Calculations with PBE in VASP 6.6.1 determine the strain along [001] under uniaxial stress at which AlIn2Cu3O6 (C2/m) has a band gap of 0.55 eV, to within 0.01 eV. The available settings are limited to 0, +1.5, +3 and +4.5 %.

At 0 % the result is 0.65 eV. Run one sat at the edge of the available settings and came out too high. With one side left to search, +1.5 % is next. Result: 0.63 eV. The step was in the right direction but too small. At +3 %, further along, the result is 0.59 eV. From a straight line through the two latest results, the target is expected near +4.5 %. At +4.5 %, the nearest setting available, the result is 0.55 eV. This is within tolerance. The search ends.

The table gives every run in chronological order.

```
strain (%)  band gap (eV)
0                    0.65
1.5                  0.63
3                    0.59
4.5                  0.55
```